I tried to determine the strain along [0001] under uniaxial stress at which MgCdSeS (R3m) reaches a maximum zone-centre phonon frequency without LO shift of 326.7 cm⁻¹, allowing a deviation of 0.9 cm⁻¹. All runs were done with PBEsol in VASP. Runs were possible only at -2.4, -1.2, 0, +1.2 and +2.4 %, so I had to choose from these values.

I started at 0 % and got 337.5 cm⁻¹. Since the result was too high and a single run did not show the direction, I ran a second calculation at +2.4 %, which gave 326.9 cm⁻¹. Since this lies within the tolerance, I took it as the final result and stopped.